Finding a crystal of the right Debye temperature among crystals of space group I-42d

Which of the 10 crystals of space group I-42d has a Debye temperature of 429.58 K, within 10.00 K? We calculate the Debye temperature of one candidate after another with PBE in the unnamed code.

What we know beforehand is the mean atomic mass of every candidate, listed here:

| candidate | mean atomic mass (u) |
|---|---|
| GeSe2 | 76.86 |
| InAgSe2 | 95.16 |
| ZnGeAs2 | 71.96 |
| ZnSnP2 | 61.51 |
| ZnSiP2 | 38.85 |
| ZnGeP2 | 49.99 |
| SiSe2 | 62.01 |
| BeSnP2 | 47.42 |
| InCuSe2 | 84.08 |
| AlCuSe2 | 62.12 |

Since earlier results for crystals of space group I-42d show that a higher mean atomic mass mostly comes with a lower Debye temperature, we choose the next candidate with this in mind.

InAgSe2 is calculated first, and its Debye temperature is 174.63 K. That is too low, so the next candidate should have a lower mean atomic mass: ZnSnP2, with 61.51 u, which gives 344.87 K. A straight line through the last two results puts the target at a mean atomic mass of about 44.77 u. Of the candidates left, BeSnP2 comes nearest with 47.42 u, and it gives 435.22 K. This is the crystal we were looking for, so the search ends here after three runs.